### Selection of crystals of space group Pn-3m by volume per atom

Among 10 crystals of space group Pn-3m, one with a volume per atom of 17.5 Å³, within 0.5 Å³, was sought. Candidates were calculated one after another with PBEsol, using GPAW 26.7.0.

The following table gives the known mean atomic mass of each candidate.

| candidate | mean atomic mass (u) |
|---|---|
| Hg3As2 | 150.32 |
| Cd3P2 | 79.84 |
| Zn3Sb2 | 87.93 |
| Ag2O | 77.25 |
| Zn3P2 | 51.62 |
| Cu2O | 47.70 |
| Hg2S | 144.41 |
| Cd3Sb2 | 116.15 |
| MgCd3Ge2 | 84.47 |
| Hg3P2 | 132.74 |

For crystals of space group Pn-3m, earlier results indicated that the volume per atom was mostly larger where the mean atomic mass was higher. This rule guided the search.

For the first candidate, Zn3Sb2, the result was 24.2 Å³. A candidate with a lower mean atomic mass was needed because the result was too high. Cu2O, with 47.70 u, gave 12.8 Å³. Since the value fell short of the target, the next candidate was Ag2O, with a higher mean atomic mass of 77.25 u. Its result was 17.4 Å³. With this result the crystal sought was found, and no further candidates were calculated.